At which biaxial strain in the (010) plane does the band gap of ZrSnPb2O6 (Pmm2) reach 2.131 eV, within 0.010 eV? Calculations with PBEsol in GPAW 26.7.0 answer this. Runs could be performed at 0, +1.2, +2.4 and +3.6 % and at no other settings.

To begin with, a run at 0 % gives 2.251 eV. With the first run placed at the extreme end of the range and its result too high, the search could only move in one direction. +2.4 % was therefore tried next, giving 2.127 eV.

The result falls within the tolerance, which concluded the search. Interpolating between the runs places the exact value of 2.131 eV at about +2.32 %.